At which strain along [110] under uniaxial stress does the minimum direct gap of Cu2HgI4 (I-42m) come to 0.584 eV, within 0.005 eV? I used PBE calculations in VASP to find out. I can only run the calculation at the following settings: -2.4, -1.2, 0, +1.2 and +2.4 %.

A first calculation at 0 % gives 0.571 eV. That is too low, and one run does not show which way to go, so I made a second run at +2.4 %. It gives 0.600 eV. The linear estimate from the last two runs is about +1.1 %. I used +1.2 %, the nearest setting available, and it gives 0.585 eV. With this result the search is finished, after three runs in total.